Among 11 films with (11-20) faces, one is wanted with a surface energy of 0.83 J/m², give or take 0.08 J/m². The surface energy comes from r2SCAN calculations in the unnamed code, run for one candidate at a time. Earlier calculations already give the mean nearest-neighbour distance for every candidate, as listed here.

| candidate | crystal structure | film | mean nearest-neighbour distance (Å) |
|---|---|---|---|
| ScAlMgO4(11-20) | R3m | 4.9 Å | 1.89 |
| Pb5Te2Se2S(11-20) | R3m | 8.8 Å | 2.87 |
| MgGaInO4(11-20) | R3m | 6.7 Å | 1.94 |
| CuSiAsS(11-20) | R3m | 5.6 Å | 2.21 |
| Hg5Te2S3(11-20) | R3m | 8.8 Å | 2.54 |
| Si3GeSnC3(11-20) | P3m1 | 8.3 Å | 1.94 |
| W2SiGe(11-20) | P-6m2 | 9.4 Å | 2.50 |
| Cs4CdAsP(11-20) | R3m | 6.2 Å | 3.06 |
| Al3Cu3Ag(11-20) | R3m | 6.9 Å | 2.55 |
| Nb2CN(11-20) | R-3m | 7.9 Å | 2.10 |
| CoAs2O6(11-20) | P-31m | 9.6 Å | 1.81 |

Earlier results for films with (11-20) faces show that those with a larger mean nearest-neighbour distance mostly have a lower surface energy, which helps guide the choice.

The first candidate is Nb2CN(11-20), and its surface energy comes out as 2.85 J/m². That is above the target. Next comes Cs4CdAsP(11-20), with a larger mean nearest-neighbour distance of 3.06 Å, and it gives 0.18 J/m². The last two results, joined by a straight line, suggest a mean nearest-neighbour distance of about 2.83 Å. Next is therefore Pb5Te2Se2S(11-20), at 2.87 Å, the nearest remaining candidate, giving 0.28 J/m². That is below the target. Next comes Al3Cu3Ag(11-20), with a smaller mean nearest-neighbour distance of 2.55 Å, and it gives 1.17 J/m². Here the search comes to an end. Going by the rule that guided it and the results in hand, the crystal being sought would have a mean nearest-neighbour distance between 2.55 Å and 2.87 Å. None of the candidates still untried falls there. For reference, the closest result was 1.17 J/m², obtained for Al3Cu3Ag(11-20).